Calculations with LDA, run in FLEUR MaX-R8.1, are used here to find the biaxial strain in the (0001) plane that brings the minimum direct gap of GaInS2 (P-3m1) to 1.067 eV within 0.030 eV. Structural relaxation was done beforehand, with PBE+D3(BJ). The calculations can only be run at a fixed set of settings: -1.5, -0.75, 0, +0.75 and +1.5 %.

Starting at +0.75 %, the calculation gives 0.625 eV. Too low, then. To learn which way the value moves, a second calculation at 0 % follows, and it yields 0.770 eV. Going by a straight line through the last two runs, the target should be near −1.54 %. The nearest setting, −1.5 %, produces 1.071 eV. Close enough: the search is complete.